**A search of crystals of four elements for a given density of states near the Fermi level**

The task is to find, among 11 crystals of four elements, one with a density of states near the Fermi level of 0.626 states/eV per atom, within 0.010 states/eV per atom. Candidates are calculated one by one with N12 in VASP. The table lists the mean nearest-neighbour distance of each candidate from earlier calculations.

| candidate | mean nearest-neighbour distance (Å) |
|---|---|
| Sc3Al3Ga2Ir (P-62m) | 2.64 |
| Cu2HgSbS4 (I-42m) | 2.36 |
| CdCu2PbTe4 (I-42m) | 2.65 |
| ZrWMoN3 (Imm2) | 1.99 |
| Sc3Al3Ga2Ru (P-62m) | 2.64 |
| InNiCuPd (Pmmm) | 2.65 |
| Ti2NbSiC4 (P3m1) | 1.96 |
| ZrCrMoN3 (Imm2) | 1.94 |
| Zr2NbSiC4 (P3m1) | 2.01 |
| Co3NiSi3Ge (R3) | 2.31 |
| Ga2In2Bi3As (Pmm2) | 2.72 |

Among crystals of four elements, those with a larger mean nearest-neighbour distance mostly have a lower density of states near the Fermi level. We use this trend to choose the next candidate. The first candidate is Sc3Al3Ga2Ir. Its density of states near the Fermi level comes out at 0.376 states/eV per atom. Too low. Next comes Zr2NbSiC4, whose mean nearest-neighbour distance is smaller at 2.01 Å. Its result is 0.374 states/eV per atom. Zr2NbSiC4 does not follow the rule of thumb. Its result lies further from the target. The mean nearest-neighbour distance is clearly not the only factor, and the search goes on. Since the result is too low, the next choice is Ti2NbSiC4, with a smaller mean nearest-neighbour distance of 1.96 Å. The calculation gives 0.435 states/eV per atom. The value falls short. A smaller mean nearest-neighbour distance should help, so ZrCrMoN3 (1.94 Å) is next. It gives 0.620 states/eV per atom. This crystal is the one we were looking for. The search ends after four runs.